Data on Mo2TeSe3 (P3m1): density versus strain along [0001] under uniaxial stress

This section follows a search for the strain along [0001] under uniaxial stress that brings the density of Mo2TeSe3 (P3m1) to 7.46 g/cm³, with a tolerance of 0.01 g/cm³, based on PBE+D3(BJ) runs in VASP 6.6.1. Runs are available at -1.5, -0.75, 0, +0.75 and +1.5 % and at no other settings, which means the setting in question can only be one of these.

The initial run is made at 0 % and gives 7.42 g/cm³. It is known that stretching a crystal usually lowers its density. With the current value too low, this pointed the search toward -1.5 %, and the run there gave 7.51 g/cm³. From a straight line through the last two runs, the target should be reached at about -0.67 %. The next run is therefore made at -0.75 %, the nearest setting available, and gives 7.46 g/cm³. This lies within the tolerance, so the search ends here after three runs.

For reference, the runs discussed so far are listed below in chronological order.

| strain (%) | density (g/cm³) |
|---|---|
| 0 | 7.42 |
| -1.5 | 7.51 |
| -0.75 | 7.46 |